The goal is to find the pressure that gives LiCoSeO (R3m) a density of 5.721 g/cm³, within 0.020 g/cm³. Calculations with PET-OMat-S in UPET 0.3.1 are used for this. The calculations can only be done at 0, 1.5, 3, 4.5 and 6 GPa.

A first run is made at 3 GPa. It gives 5.505 g/cm³.

So far the result is too low. Since pressure raises the density, the next setting should be 4.5 GPa. The run with 4.5 GPa gives 5.617 g/cm³.

I drew a straight line through the last two results. It meets the target at about 5.9 GPa. The nearest setting is 6 GPa, which gives 5.710 g/cm³.

This result is within the tolerance of the target. The search ends here.

The next table summarizes the runs. Each row is one run, in the order it was made.

| pressure (GPa) | density (g/cm³) |
|---|---|
| 3 | 5.505 |
| 4.5 | 5.617 |
| 6 | 5.710 |